**Finding a crystal with a given longitudinal speed of sound among crystals of three elements**

Among 12 crystals of three elements, which one has a longitudinal speed of sound close to 9.386 km/s? We accept anything within 0.200 km/s. Each run is a PBE calculation in VASP 6.6.1. First, the known values. Earlier calculations give each candidate's volume per atom, as listed here.

```
candidate           volume per atom (Å³)
Al5Ni3Cu2 (P4/mmm)                  12.6
ZnIn2O4 (spinel)                    13.3
LiNbO3 (R3c)                        10.9
HfNbC2 (P4/mmm)                     11.9
TiNbC2 (P4/mmm)                     10.8
Ba2SeS (P4/mmm)                     35.1
Hf2P2S (P-3m1)                      19.2
Mg2PbSe3 (P-3m1)                    23.8
Rb2TeBr6 (Fm-3m)                    37.9
KNa3Cl4 (Pm-3m)                     25.8
GaBP2 (R3m)                         16.1
Mg2PbO4 (spinel)                    12.3
```

We can lean on earlier results for crystals of three elements. In those, the longitudinal speed of sound is mostly lower where the volume per atom is larger. So we pick candidates with that in mind.

We start with HfNbC2. The result is 7.222 km/s. The value is below the target. Next comes a crystal with a smaller volume per atom: TiNbC2, at 10.8 Å³. Its result is 9.347 km/s. This is close enough. TiNbC2 comes out at 9.347 km/s. In total we needed two runs.